The search covers 8 crystals of three elements. Goal: an effective hole mass of 0.706 mₑ, within 0.050 mₑ. Each candidate is run separately with WC in PySCF 2.15.1. The crystal structures were relaxed beforehand with PBE.

Candidates and their band gap, from earlier calculations:

```
candidate         structure  band gap (eV)
Al3As2P               I-4m2            1.4
CsKBr2                 R-3m            4.1
CsSnBr3    cubic perovskite            0.6
Al2AsP                  R3m            1.3
BaCd2P2               P-3m1            0.5
TiGeO3                 Amm2            2.0
CsSbSe2                P2/c            1.3
SiSnC2               P6_3mc            1.1
```

For crystals of three elements, a larger band gap has mostly come with a larger effective hole mass in earlier results, and the choice uses this.

Starting with CsKBr2 gives 1.405 mₑ.

Above target, so TiGeO3 is chosen for its smaller band gap of 2.0 eV. It yields 0.736 mₑ.

TiGeO3 meets the target with 0.736 mₑ, after two runs.